The task is to find the share of Te replaced by Se that brings the electron affinity of GeSnSb4Te8 (single layer) to 4.75 eV, within 0.03 eV. Each run is a calculation with PBEsol in GPAW 26.7.0. Runs are possible only at the settings 0, 25, 50, 75 and 100 %.

The first run is at 0 %. It gives 4.22 eV.

A first result below the target at the outermost setting leaves only one direction open. The search therefore turns to 25 % and finds 4.36 eV.

From the last two points, a straight line predicts the target at roughly 95 %. We choose 100 %, which is closest. The result is 4.88 eV.

A straight line through the last two runs reaches the target at about 81 %. The nearest available setting is 75 %. It gives 4.84 eV.

The target is enclosed by the runs at 25 % and 75 %. A run at 50 %, inside this range, gives 4.74 eV.

The value matches the target within the tolerance. The search is complete after five runs.

A finer estimate by interpolation puts exactly 4.75 eV at about 52.5 %.

The table below lists all runs described above. They appear in the order in which they were made.

| share replaced (%) | electron affinity (eV) |
|---|---|
| 0 | 4.22 |
| 25 | 4.36 |
| 100 | 4.88 |
| 75 | 4.84 |
| 50 | 4.74 |